### Choosing from crystals of space group Pnma that contain sulfur by mean nearest-neighbour distance

The target is a mean nearest-neighbour distance of 2.75 Å, within 0.05 Å, among 10 crystals of space group Pnma that contain sulfur. Each candidate's mean nearest-neighbour distance is calculated in turn with MACE-MPA-0+D3(BJ) in MACE. For every candidate, the mean atomic mass is known in advance:

<table>
<tr><th>candidate</th><th>mean atomic mass (u)</th></tr>
<tr><td>BiSI</td><td>122.65</td></tr>
<tr><td>SbSI</td><td>93.57</td></tr>
<tr><td>Na2S</td><td>26.01</td></tr>
<tr><td>CsCSN</td><td>47.75</td></tr>
<tr><td>TiSO5</td><td>22.85</td></tr>
<tr><td>LaLuS3</td><td>82.01</td></tr>
<tr><td>Sb2S3</td><td>67.94</td></tr>
<tr><td>CdBiS2Cl</td><td>84.19</td></tr>
<tr><td>Sb2SeS2</td><td>77.32</td></tr>
<tr><td>SeC2S2N2</td><td>27.88</td></tr>
</table>

Earlier results for crystals of space group Pnma that contain sulfur show that those with a higher mean atomic mass mostly have a larger mean nearest-neighbour distance. I used this to choose the candidates.

I started with CsCSN. Its mean nearest-neighbour distance comes out as 1.79 Å. Below the target. BiSI has a higher mean atomic mass, 122.65 u, and gives 2.83 Å. Above the target. SbSI has a lower mean atomic mass, 93.57 u, and gives 2.71 Å. This crystal is the one being sought, so the search ends after three runs.